Locating a chosen formation energy within crystals of space group R3m that contain nitrogen

This section describes how I searched 13 crystals of space group R3m that contain nitrogen for a formation energy of -1.02 eV/atom (within 0.04 eV/atom), computing the formation energy for each candidate in turn with LDA in the unnamed code.

From earlier calculations, I have the following values of volume per atom for the candidates.

```
candidate   volume per atom (Å³)
ZrWSiN                      13.7
MgSiN2                      10.5
AlIn3P2N2                   18.2
Y3GaInN5                    12.6
Zr3CN                       14.4
ZrTaSiN                     14.1
Al3InP2N2                   15.7
MgGeN2                      11.6
ZrVSiN                      12.9
MgSnN2                      13.7
ZrHf2Ti2N5                  10.4
Sc3GaInN5                   10.8
Lu3GaInN5                   11.9
```

To choose among the candidates, I relied on earlier results for crystals of space group R3m that contain nitrogen: in these, the formation energy is mostly higher where the volume per atom is larger.

1. For the first candidate, Sc3GaInN5, the calculation gives -1.40 eV/atom.
2. Since the result falls short of the target, the next candidate has a larger volume per atom. I took Y3GaInN5 (12.6 Å³) and obtained -1.24 eV/atom.
3. Linearly, the last two results suggest a volume per atom of roughly 15.1 Å³. The nearest remaining candidate, Al3InP2N2 (15.7 Å³), gives -0.58 eV/atom.
4. Because this is too high, I picked ZrWSiN next, with a smaller volume per atom (13.7 Å³). The calculation yields -0.67 eV/atom.
5. Since the result exceeds the target, the next candidate has a smaller volume per atom. I took ZrVSiN (12.9 Å³) and obtained -1.04 eV/atom.

With this result, the crystal meets the target value -1.02 eV/atom, and no further candidates were needed.